Task: determine the pressure for which the lattice parameter a of Co3Pd2PtO6 (C2/m) equals 12.004 Å to within 0.005 Å, using PBE calculations in VASP. Only 0, 2.5, 5 and 10 GPa may be used as settings for the runs.

The first run, at 10 GPa, gives 11.928 Å. The value so far is too low. Since pressure usually shortens the lattice parameters, the next setting to try is 2.5 GPa, which gives 11.994 Å. Not far enough yet. Going on to 0 GPa gives 12.019 Å. The search ends without a match. Settings 0 GPa and 2.5 GPa sit next to each other and bracket 12.004 Å, but both miss the tolerance. Of the two, 2.5 GPa comes closest with 11.994 Å. Interpolating linearly gives an estimate of about 1.5 GPa for the target.

The runs described above are collected in the following table, in the order they were performed.

| pressure (GPa) | a (Å) |
|---|---|
| 10 | 11.928 |
| 2.5 | 11.994 |
| 0 | 12.019 |